**The mean nearest-neighbour distance of VCl2 (C2/m) as a function of biaxial strain in the (001) plane**

Target: a mean nearest-neighbour distance of 2.4523 Å for VCl2 (C2/m), within 0.0006 Å. Setting: biaxial strain in the (001) plane. Method: PBE+D3(BJ) in GPAW. Calculations are available only at 0, +0.75, +1.5 and +2.25 %.

Run one uses +1.5 % and gives 2.4563 Å.

Because stretching a crystal usually moves its atoms apart, a result that is too high points to +0.75 %. That setting gives 2.4520 Å. The target is reached at +0.75 %, with 2.4520 Å. In total, we made two runs.